### Finding the biaxial strain in the (110) plane at which Mn2FeCo (P4mm) reaches a target density of states near the Fermi level

For Mn2FeCo (P4mm), we look for the biaxial strain in the (110) plane that gives a density of states near the Fermi level of 1.055 states/eV per atom within 0.005 states/eV per atom. Each run is a calculation with PBEsol in GPAW 26.7.0. Before the present calculations, all structures were relaxed with PBE. Only the settings -1.5, 0, +0.75 and +1.5 % can be used in the calculations.

At 0 %, the calculation yields 1.002 states/eV per atom. The result falls short of the target. With only one run, the direction is not yet known, so +1.5 % is tried next, giving 0.959 states/eV per atom.

From the last two runs, a linear estimate gives about -1.85 %. The next run is made at -1.5 %, the setting closest to it, with the result 1.052 states/eV per atom. This agrees with the target of 1.055 states/eV per atom within the tolerance, which concludes the search after three runs.

All of the runs discussed so far are collected in the following table, in the order of execution.

\begin{tabular}{lr}
\hline
strain (\%) & DOS within 0.2 eV of the Fermi level (states/eV per atom) \\
\hline
0 & 1.002 \\
1.5 & 0.959 \\
-1.5 & 1.052 \\
\hline
\end{tabular}